A search among crystals that contain sodium for a given volume per atom

The task is to find, among 9 crystals that contain sodium, a crystal with a volume per atom of 34.368 Å³, within 0.800 Å³. Candidates are calculated one at a time with AM05 in SIESTA 5.4.2. The table below gives the known mean atomic mass of each candidate.

```
candidate         mean atomic mass (u)
KNaTiO3 (C2/c)                    26.3
NaZn (CsCl type)                  44.2
Rb3NaF4 (Pm-3m)                   44.4
NaO (P-62m)                       19.5
Na3SbS4 (I-43m)                   39.9
NaAsTeSe (P3m1)                   76.1
RbNaHI (P4mm)                     59.1
KNaSeO4 (P-3m1)                   29.3
NaTiAgO3 (C2/c)                   37.8
```

As a guide, earlier data on crystals that contain sodium show that the volume per atom is mostly larger for those whose mean atomic mass is higher.

Candidate 1 is KNaSeO4, and the result is 15.859 Å³. This is below the target, so the next candidate has a higher mean atomic mass: RbNaHI, with a mean atomic mass of 59.1 u. It gives 34.691 Å³. This crystal therefore meets the criterion, and the search stops after two runs.